A target band gap among crystals that contain silver

Which of 8 crystals that contain silver has a band gap of 2.250 eV, within 0.070 eV? Candidates are calculated one at a time, using PBE in ABINIT.

Known values of the formation energy, from earlier calculations, are as follows:

| candidate | formation energy (eV/atom) |
|---|---|
| AgInTe2 (R3m) | -0.23 |
| AlGaAg2S4 (Aem2) | -0.59 |
| TiZnAg2 (Heusler) | -0.01 |
| Al5AgSe8 (F-43m) | -0.74 |
| Ag6TeSI2 (C2) | -0.13 |
| Li4AgF5 (R-3m) | -2.57 |
| RbAgS (I4/mmm) | -0.71 |
| AgGaS2 (I-42d) | -0.52 |

Earlier results cover crystals that contain silver. In these, the band gap is mostly smaller where the formation energy is higher. The search uses this as a guide. The opening candidate, AlGaAg2S4, yields 0.354 eV. Too low. Al5AgSe8, with a lower formation energy of -0.74 eV/atom, comes next. It yields 0.348 eV. Against expectation, Al5AgSe8 moved the result away from the target. The formation energy does not explain everything. Since the value is too low, we pick Li4AgF5 with its lower formation energy (-2.57 eV/atom) and obtain 2.216 eV. The result matches 2.250 eV. This crystal is the answer.